## Which biaxial strain in the (001) plane gives Ni2Pt2SiGe3 (Pm) the density we want?

For Ni2Pt2SiGe3 (Pm), which biaxial strain in the (001) plane gives a density of 10.711 g/cm³, within 0.020 g/cm³? I find out by running PET-OMat-S calculations in UPET. Runs are available at -3, -1.5, 0, +1.5 and +3 % and at no other setting.

I start at 0 % and get 10.485 g/cm³. The value so far is too low. Since stretching a crystal usually lowers its density, I know which side to search on, and I try -1.5 % next. It gives 10.611 g/cm³. The linear estimate from the last two runs is about -2.7 %. I use -3 %, the nearest available setting, which gives 10.719 g/cm³. Close enough: the search finishes here, after three runs in total.